Which of the crystals that contain sodium has the desired electronic permittivity

This section searches 14 crystals that contain sodium for one with an electronic permittivity of 4.1, to within 0.2. Candidates are calculated one at a time with PBEsol in VASP. Earlier calculations give the band gap for each candidate, as shown in the following table.

| candidate | structure | band gap (eV) |
|---|---|---|
| Na3BS3 | C2/c | 2.47 |
| NaLi2Rh3O6 | C2/m | 1.26 |
| CsNa3I4 | Pm-3m | 2.90 |
| Na8S3O | Pm-3m | 2.04 |
| KNaSe | Pnma | 2.05 |
| CsKNaAlH6 | F-43m | 2.14 |
| BaNa4S2Cl2 | P4/mmm | 2.22 |
| Na3LiBr4 | P-43m | 4.21 |
| RbNaF2 | P4/mmm | 4.75 |
| NaSbF6 | Fm-3m | 5.02 |
| NaSi2N3 | Cmc2_1 | 4.22 |
| Na2GaH4ClO4 | P4/nmm | 4.12 |
| NaGaSe2 | I-42d | 1.74 |
| NaHF2 | R-3m | 6.90 |

Earlier results for crystals that contain sodium indicate that a larger band gap mostly goes together with a lower electronic permittivity. The choice of candidates was based on this.

1. The search begins with CsKNaAlH6, for which the calculation gives 3.7.
2. Since the result lies below the target, the next candidate should have a smaller band gap. This is NaGaSe2, with 1.74 eV, and its calculation gives 5.6.
3. By a linear estimate from the last two runs, the target lies at a band gap of about 2.06 eV. The calculation for the nearest remaining candidate, KNaSe with 2.05 eV, gives 4.1.

This crystal is therefore the one that was sought, found after three runs.